### Locating the strain along [1-100] under uniaxial stress that yields a desired density for TaSi2 (P6_422)

Using VASP with PBEsol, we search for the strain along [1-100] under uniaxial stress that brings the density of TaSi2 (P6_422) to 9.06 g/cm³ within 0.02 g/cm³. Calculations are available only at -3, -1.5, 0, +1.5 and +3 %.

At -3 %, the initial calculation yields 9.35 g/cm³. The value obtained so far is too high. It is known that stretching a crystal usually lowers its density, so the search moves to 0 % and obtains 9.16 g/cm³. From a straight line through the last two runs, the target lies near +1.6 %. Running at the nearest setting, +1.5 %, yields 9.07 g/cm³. The search is complete after three runs, since this value matches the target within the tolerance.